### Matching a wanted volume per atom among crystals of space group R-3m

Which of 12 crystals of space group R-3m has a volume per atom of 11.65 Å³, within 0.80 Å³? To answer this, the candidates are calculated one at a time with PBE in VASP. The table lists each candidate with its mean atomic mass, which is already known.

| candidate | mean atomic mass (u) |
|---|---|
| Ca2Y | 56 |
| Mg2PtB6 | 34 |
| Si3Br | 41 |
| Cd3Br2 | 99 |
| Ca3PtH2 | 53 |
| Mg3O2 | 21 |
| Zr2Si | 70 |
| MoSi5 | 39 |
| Zn3O2 | 46 |
| SiP5 | 30 |
| SbSe5 | 86 |
| Al2In3 | 80 |

Among crystals of space group R-3m, the mean atomic mass and the volume per atom mostly rise together. So a higher mean atomic mass points to a larger volume per atom. This guides the next choice.

The search starts with Zr2Si. It gives 21.71 Å³. The value is too high. So the search moves to a lower mean atomic mass. The next candidate is Si3Br (41 u), which gives 24.62 Å³. Against the rule of thumb, Si3Br moved the result away from the target. So the mean atomic mass is only a rough guide. The search goes on. To lower the result, we selected SiP5, whose mean atomic mass of 30 u was lower, and obtained 16.68 Å³. A straight line through the last two results puts the target at a mean atomic mass of about 23 u. Of the candidates left, Mg3O2 comes nearest, at 21 u. It gives 12.01 Å³. So this crystal meets the target of 11.65 Å³. The search stops.